Which of 10 films that contain oxygen has an ionisation energy of 6.00 eV, within 0.10 eV? We calculate ionisation energy for one candidate at a time, at the PBEsol level with VASP 6.6.1. The table below lists the mean nearest-neighbour distance of each candidate, known from earlier calculations.

| candidate | crystal structure | film | mean nearest-neighbour distance (Å) |
|---|---|---|---|
| SiO2(001) | P4_12_12 | 5.2 Å | 1.5724 |
| AlGaIn2O6(11-20) | R-3 | 7.9 Å | 1.9267 |
| LaYO3(010) | P2_1/m | 3.8 Å | 2.1742 |
| HfTiO4(100) | P-42_1m | 9.4 Å | 1.8878 |
| LuVO4(110) | I4_1/amd | 7.4 Å | 1.7915 |
| HfO2(001) | rutile | 9.6 Å | 1.9648 |
| MgTiO3(0001) | R-3 | 18.5 Å | 1.8949 |
| Y2O3(0001) | R-3c | 5.0 Å | 2.0956 |
| Al8In2O15(0001) | – | 11 Å, In at the surface | 1.8442 |
| InCu3O2(0001) | R-3m | 6.5 Å | 1.9146 |

The choice of candidates relies on a trend from earlier results for films that contain oxygen: a larger mean nearest-neighbour distance mostly goes with a lower ionisation energy. First in line is LuVO4(110), with an ionisation energy of 7.64 eV. A larger mean nearest-neighbour distance is needed, and HfO2(001) (1.9648 Å) is calculated next, returning 6.05 eV. The result matches the target of 6.00 eV, so this crystal is the one sought.